**Selection of a crystal from crystals with the zinc-blende structure by its cohesive energy**

Using Hartree-Fock in VASP 6.6.1, we compute the cohesive energy of 10 crystals with the zinc-blende structure one by one until a candidate reaches 3.810 eV/atom within 0.080 eV/atom. The crystal structures come from a prior relaxation with r2SCAN.

The candidates and their known mean atomic mass are as follows.

| candidate | mean atomic mass (u) |
|---|---|
| CaSe | 59.5 |
| AlN | 20.5 |
| ZnTe | 96.5 |
| AlP | 29.0 |
| MgSe | 51.6 |
| BP | 20.9 |
| GaSb | 95.7 |
| InP | 72.9 |
| BAs | 42.9 |
| GaP | 50.3 |

The choice of candidates follows a trend seen in earlier results for crystals with the zinc-blende structure. In these, a higher mean atomic mass usually comes with a lower cohesive energy.

1. For AlP, the first candidate, the calculation gives 2.678 eV/atom.
2. A lower mean atomic mass should raise the result, so we calculate AlN, with 20.5 u, and find 3.830 eV/atom.

The value matches the target of 3.810 eV/atom within the tolerance, so this crystal ends the search after two runs.